Task: find which of 9 crystals of space group Cmc2_1 has a bulk modulus of 62 GPa, within 4 GPa. Bulk modulus is calculated one candidate at a time with SevenNet-l3i5 in SevenNet 0.13.0. The table lists the volume per atom of every candidate, taken from earlier calculations.

| candidate | volume per atom (Å³) |
|---|---|
| B3AsP2 | 12.4 |
| LaSbO4 | 14.0 |
| BaSrZnP2 | 27.4 |
| Na2SiO3 | 13.3 |
| MgTiSnO5 | 12.6 |
| BaCa2As2 | 31.7 |
| BaSrCdP2 | 29.1 |
| Ag2SiSe3 | 25.4 |
| BaSrHgP2 | 29.1 |

Earlier results for crystals of space group Cmc2_1 show that those with a larger volume per atom mostly have a lower bulk modulus. This guides the choice of the next candidate.

1. First run: B3AsP2, giving 148 GPa.
2. The result is above target. Next is Ag2SiSe3, with a larger volume per atom of 25.4 Å³, giving 42 GPa.
3. The result is below target. Next is Na2SiO3, with a smaller volume per atom of 13.3 Å³, giving 63 GPa.

The result lies within the tolerance, so the search stops at this crystal.